**Adjusting the biaxial strain in the (10-10) plane to reach a target in-plane stress in GaSb (wurtzite)**

At which biaxial strain in the (10-10) plane does the in-plane stress of GaSb (wurtzite) reach -2.391 GPa? We allow a tolerance of 0.200 GPa and find the answer with PBEsol calculations in GPAW. The settings available to us are limited to -2, -1, +1 and +2 %, so the search has to stay within these values.

To start, we run the calculation at +2 %. It gives 2.045 GPa. Let us use what we know from physics. The current value is too high, and more stretching needs more tensile stress. That points us toward -1 %, and the calculation gives -1.149 GPa. A straight line through the last two runs reaches the target at about -2.2 %. The nearest setting available is -2 %, and it gives -2.340 GPa. We have reached -2.391 GPa within the tolerance, and the search ends here.